Which strain along [001] under uniaxial stress gives Mo2SbS2 (P2_1/m) a density of 6.89 g/cm³, within 0.01 g/cm³? Calculations with PET-OMAD-S, carried out in UPET 0.3.1, settle this. No settings other than -3, -2, -1 and 0 % can be run.

The initial run is made at 0 % and gives 6.83 g/cm³.

So far the value is too low. The relevant fact is that stretching a crystal usually lowers its density. Accordingly, −2 % is tried next. Its result is 6.89 g/cm³.

The run at −2 % meets the target with a value of 6.89 g/cm³. This required two runs in total.